Which of 14 crystals that contain zirconium has a maximum zone-centre phonon frequency without LO shift of 629.97 cm⁻¹, to within 20.00 cm⁻¹? We calculate the maximum zone-centre phonon frequency without LO shift with PBE in CP2K 2026.2, one candidate at a time.

From earlier calculations, the candidates have these values of bulk modulus:

| candidate | structure | bulk modulus (GPa) |
|---|---|---|
| ZrN | NiAs type | 249 |
| CaZrO3 | cubic perovskite | 155 |
| ZrHfSe4 | I-4m2 | 42 |
| ZrTiPd2Sn2 | P-4m2 | 116 |
| ZrGeO3 | cubic perovskite | 159 |
| YZr3 | Cu3Au type | 73 |
| ZrZn2Al | P4/mmm | 99 |
| ZrTaC2 | P4/mmm | 278 |
| ZrZn3 | Fm-3m | 94 |
| CaZrSeO2 | P4/mmm | 101 |
| ZrC | zinc blende | 147 |
| ZrRu | CsCl type | 187 |
| ZrHfC2 | P4/mmm | 239 |
| ZrZn3 | Cu3Au type | 94 |

The choice is guided by what earlier results show for crystals that contain zirconium, namely that a higher bulk modulus mostly comes with a higher maximum zone-centre phonon frequency without LO shift.

1. Our first choice is ZrZn3 (Fm-3m). Its maximum zone-centre phonon frequency without LO shift is 199.59 cm⁻¹.
2. The result lies below the target. We therefore move to ZrHfC2, with a higher bulk modulus of 239 GPa, and obtain 548.68 cm⁻¹.
3. Fitting a straight line to the last two results gives a bulk modulus of about 273 GPa for the target. The best match left is ZrTaC2, with 278 GPa, and it gives 631.11 cm⁻¹.

So this crystal is the answer, matching 629.97 cm⁻¹ closely enough.